# The Fermi velocity of TiRu (CsCl type) as a function of strain along [110] under uniaxial stress

For TiRu (CsCl type) I wanted the strain along [110] under uniaxial stress at which the Fermi velocity reaches 7.007 ×10⁵ m/s, within 0.007 ×10⁵ m/s. I searched for it with PBE calculations in VASP. The available settings are -2.4, -1.2, 0, +1.2 and +2.4 %. No runs are possible between or beyond these values.

My first run was at 0 %. It gave 7.063 ×10⁵ m/s. The value is too high, and one run alone does not show the direction. A second run at +2.4 % gave 6.944 ×10⁵ m/s.

A straight line through the last two runs reaches the target at about +1.1 %. The nearest setting available is +1.2 %, and it gave 7.011 ×10⁵ m/s. Since this lies within the tolerance, no further runs were needed. The search took three runs in total.

For reference, here are all of these runs in the order they were carried out.

<table>
<tr><th>strain (%)</th><th>mean Fermi velocity (×10⁵ m/s)</th></tr>
<tr><td>0</td><td>7.063</td></tr>
<tr><td>2.4</td><td>6.944</td></tr>
<tr><td>1.2</td><td>7.011</td></tr>
</table>